**Screening films with (0001) faces for a target net spin moment per atom**

One candidate at a time, PBE calculations in SIESTA give the net spin moment per atom of 10 films with (0001) faces, until one reaches 1.197 μB within 0.050 μB. The crystal structures were relaxed beforehand with a different method, PBEsol. The table below collects the density of states near the Fermi level of all candidates, as obtained in earlier calculations.

\begin{tabular}{lrrr}
\hline
candidate & crystal structure & film & DOS within 0.2 eV of the Fermi level (states/eV per atom) \\
\hline
Ta5Co9Ag6(0001) & – & 10 Å, Ag at the surface & 0.65 \\
Co2Ir(0001) & – & 12 Å, Ir at the surface & 0.98 \\
CrSn2(0001) & P6\_222 & 12.4 Å & 0.70 \\
VAlO3(0001) & R-3 & 13.6 Å & 0.66 \\
FeCo2(0001) & P-3m1 & 6.1 Å & 1.05 \\
Co2Pd(0001) & – & 12 Å, Pd at the surface & 0.87 \\
Co(0001) & P6\_3/mmc & 13.9 Å & 0.95 \\
Co3W(0001) & P6\_3/mmc & 8.1 Å & 0.95 \\
TaCo3(0001) & – & 10 Å, Co at the surface & 0.85 \\
Mn3Sn(0001) & P6\_3/mmc & 6.4 Å & 1.20 \\
\hline
\end{tabular}

Earlier results for films with (0001) faces show that those with a higher density of states near the Fermi level mostly have a larger net spin moment per atom. The search uses this to choose the next candidate. The first candidate is TaCo3(0001), with a net spin moment per atom of 0.538 μB. Too low. The next candidate, FeCo2(0001), has a higher density of states near the Fermi level of 1.05 states/eV per atom and gives 1.951 μB. The result is too high, so the next candidate has a lower density of states near the Fermi level: Co2Pd(0001), with 0.87 states/eV per atom. It gives 1.191 μB. With this value inside the tolerance, the crystal is the one sought, and the workflow finishes after three runs.